## TaW2Si6 (C2/m): density of states near the Fermi level as controlled by thickness of a film with (100) faces

The aim is to find the thickness of a film with (100) faces at which TaW2Si6 (C2/m) has a density of states near the Fermi level of 0.774 states/eV per atom (tolerance 0.020 states/eV per atom). Calculations were run with r2SCAN in VASP. The available settings are limited to 4, 7.9, 11.9 and 15.8 Å.

A first calculation at 15.8 Å returns 0.390 states/eV per atom. An undershoot at the very first run, which used the outermost setting, leaves a single direction open. Moving one step in that direction, to 11.9 Å, gives 0.452 states/eV per atom. That moved towards the target without reaching it. Going further, to 4 Å, yields 0.785 states/eV per atom. The result falls within the tolerance, which completes the search.